# Locating the biaxial strain in the (0001) plane at which NbN (NiAs type) attains a target density

The target is a density of 8.073 g/cm³ ± 0.010 g/cm³ for NbN (NiAs type). The biaxial strain in the (0001) plane is varied and each setting is evaluated with PBE in CP2K. Calculations are available only at the following settings: -0.8, 0, +0.8 and +1.6 %.

The search starts at 0 %, giving 8.271 g/cm³. The current value is too high. Since stretching a crystal usually lowers its density, the next run uses +1.6 % and gives 8.076 g/cm³. The target of 8.073 g/cm³ is thus reached within tolerance after two runs.